I searched for the share of Si replaced by Ge that gives MnFe2Si (Heusler) a volume per atom of 10.67 Å³, accepting a deviation of 0.03 Å³. All runs used PBEsol with the unnamed plane-wave code. No settings other than 0, 33.3, 66.7 and 100 % can be used for the runs.

At 66.7 %, the calculation gives 10.88 Å³. Because the result is too high and the trend is not yet known, I ran a second calculation at 100 %. The result was 11.06 Å³. A straight line through the last two runs reaches the target at about 28 %. The nearest available setting is 33.3 %, which gave 10.69 Å³. The target is met at 33.3 %, where the calculation gives 10.69 Å³. In total, three runs were made.